The task was to find the strain along [001] under uniaxial stress that brought the volume per atom of AlGaInSb3 (Cm) to 30.686 Å³, within 0.030 Å³. Calculations were done with PBEsol in SIESTA. The available runs covered -3, -1.5, 0, +1.5 and +3 % and no other settings.

The first run, at 0 %, gave 30.984 Å³. The value was too high. Since stretching a crystal usually gives it more volume, the next run used -3 %, which gave 30.686 Å³. It was within the tolerance, so the search stopped there.